The objective was a density of 11.989 g/cm³ (tolerance 0.010 g/cm³) for WMo3 (P2/m), adjusted through the strain along [100] under uniaxial stress. Runs were done in VASP 6.6.1 with rVV10. The calculations could be set up at 0, +1.5, +3 and +4.5 % and at no other settings.

The first run, at 0 %, gave 12.063 g/cm³.

It was known that stretching a crystal usually lowers its density. As the current value was too high, the search moved to +1.5 %, which gave 11.996 g/cm³. This was within the tolerance, and the search ended after two runs.